The pressure is sought at which ReMoS6 (P4/m) has a change in volume per atom of -4.58 %, with a tolerance of 0.20 %. Calculations with SevenNet-l3i5 in SevenNet decide the question. Only the settings 2, 4, 6 and 8 GPa can be computed.

Run 1: at 4 GPa, result -3.21 %.
Too high. With one point the direction is undetermined, so the next run is at 6 GPa: -4.70 %.
The deviation from -4.58 % is within the tolerance. The search is complete after two runs.
By interpolation, the setting for exactly -4.58 % is about 5.84 GPa.